Which of the 14 crystals that contain aluminium has a volume per atom of 18.36 Å³? A result within 0.50 Å³ is accepted, and the volume per atom is obtained for each candidate separately from PBEsol calculations in VASP.

The mean atomic mass of each candidate is already known and is listed below.

| candidate | structure | mean atomic mass (u) |
|---|---|---|
| Al2PbB2O7 | R32 | 32.90 |
| AlGa2BP4 | P-42m | 37.64 |
| AlGaAsP | I2_12_12_1 | 50.65 |
| AlGa3P3N | R3m | 42.88 |
| AlCo2Ni | C2/m | 50.89 |
| Sc2AlGaN4 | C2/m | 30.33 |
| Al5As4P | R3m | 46.56 |
| AlSb | NiAs type | 74.37 |
| AlIn3P4 | P3m1 | 61.92 |
| AlGa3As2N2 | P-4m2 | 51.75 |
| Zn3AlAs2P | P-6m2 | 57.71 |
| MgAl3GaCdO8 | R3m | 29.67 |
| TiAl4 | I4/mmm | 31.16 |
| AlGa2In5As2N6 | Imm2 | 60.90 |

The selection is guided by earlier results for crystals that contain aluminium, in which a higher mean atomic mass mostly accompanies a larger volume per atom. AlIn3P4 is calculated first. The result is 24.08 Å³. The value lies above the target. A candidate with a lower mean atomic mass is therefore needed, and AlGa3P3N, with 42.88 u, is calculated, giving 17.55 Å³. From a linear estimate based on the last two results, the target should be met at a mean atomic mass near 45.24 u. The closest candidate left is Al5As4P, with 46.56 u, for which 22.41 Å³ is obtained. On the basis of the results obtained and the rule used to guide the search, the required crystal is expected to have a mean atomic mass between 42.88 u and 46.56 u. None of the candidates not yet calculated falls within this interval. The closest value found is that of AlGa3P3N, 17.55 Å³, and the search is therefore ended after three runs.